## Adjusting number of layers to reach a target band gap for PtS2 (CdI2 type)

To identify the number of layers giving a band gap of 0.17 eV (tolerance 0.08 eV) for PtS2 (CdI2 type), we performed LDA (VWN) calculations in FLEUR at several settings. The atomic positions and cell parameters used were those obtained from a previous PBE+D3(BJ) relaxation. Runs are available at 1, 2, 3 and 5 layers and at no other settings.

Starting at 2 layers, we obtain 0.69 eV. This is too high, and since a single run does not indicate which direction to take, a second run was performed at 1 layer. It gives 1.72 eV. The last step went in the wrong direction, so the next run was made on the other side, at 5 layers. It gives 0.21 eV. This lies within the tolerance, and the search ends here.

All runs described above are summarised below, in the order in which they were performed.

| layers | band gap (eV) |
|---|---|
| 2 | 0.69 |
| 1 | 1.72 |
| 5 | 0.21 |